## Finding the biaxial strain in the (11-20) plane that gives MnBi (NiAs type) the wanted Fermi velocity

At what biaxial strain in the (11-20) plane does the Fermi velocity of MnBi (NiAs type) come to 3.18 ×10⁵ m/s (within 0.04 ×10⁵ m/s)? To find out, we ran LDA calculations in GPAW 26.7.0. Runs can only be done at the following settings: -2.25, -1.5, -0.75 and 0 %.

Starting at 0 %, we get 3.48 ×10⁵ m/s. With the first run at one end of the range and its value too high, the remaining choices all lie on one side. Running −0.75 % gives 3.25 ×10⁵ m/s. That moved in the right direction, just not far enough. The next run is at −1.5 %, with a result of 3.05 ×10⁵ m/s. So the target of 3.18 ×10⁵ m/s is bracketed by two neighbouring settings, −1.5 % and −0.75 %, without either being close enough. The closest result is 3.25 ×10⁵ m/s, for −0.75 %. A linear estimate between the two puts the crossing at about −1.01 %.

For reference, this is the full list of runs, oldest first:

```
strain (%)	mean Fermi velocity (×10⁵ m/s)
0	3.48
-0.75	3.25
-1.5	3.05
```